## Which of the crystals that contain silver has the wanted maximum zone-centre phonon frequency without LO shift

Task: pick out, from 11 crystals that contain silver, one with a maximum zone-centre phonon frequency without LO shift of 250.22 cm⁻¹ (within 9.00 cm⁻¹). The maximum zone-centre phonon frequency without LO shift comes from PET-OMat-S runs in UPET, one crystal per run.

We start from known values. Earlier calculations give the mean nearest-neighbour distance listed here for each candidate.

| candidate | structure | mean nearest-neighbour distance (Å) |
|---|---|---|
| InCu2Ag | F-43m | 2.7455 |
| Cd2AgAuBi2 | R3m | 2.9461 |
| Co6Ag | P-3m1 | 2.4611 |
| GaCu2AgSe4 | I-42m | 2.4369 |
| CdAgAuSiSe4 | I-4 | 2.4579 |
| AlCu2Ag | F-43m | 2.6292 |
| Co2AgIr | P3m1 | 2.5272 |
| VNiAg | Imm2 | 2.5733 |
| AgW2 | CdI2 type | 2.6551 |
| CoAgSi2 | Pmn2_1 | 2.3526 |
| AlTlAg2S4 | I-4 | 2.3936 |

Among crystals that contain silver, a larger mean nearest-neighbour distance mostly goes with a lower maximum zone-centre phonon frequency without LO shift. We use this to choose the next candidate.

AgW2 comes first. Its maximum zone-centre phonon frequency without LO shift is 179.15 cm⁻¹. This is below the target. Next comes VNiAg, whose mean nearest-neighbour distance is smaller: 2.5733 Å. It gives 248.94 cm⁻¹. This crystal meets the target of 250.22 cm⁻¹. The search is complete.